# Determination of the pressure at which CsW3O9 (P6/mmm) attains a specified change in volume per atom

For CsW3O9 (P6/mmm), the pressure is to be found at which the change in volume per atom equals −1.6 % within 0.2 %. Runs are made with PET-OMat-S in UPET. The available settings are restricted to 2.5, 5, 7.5 and 10 GPa.

The search is begun at 7.5 GPa, where −4.1 % is found. As the result is too low and a single run does not indicate the direction, a second calculation is performed at 2.5 GPa, yielding −1.5 %. Agreement with the target within the tolerance is reached, and the search is closed, two runs having been made. Interpolation between the calculated points places exactly −1.6 % at roughly 2.69 GPa.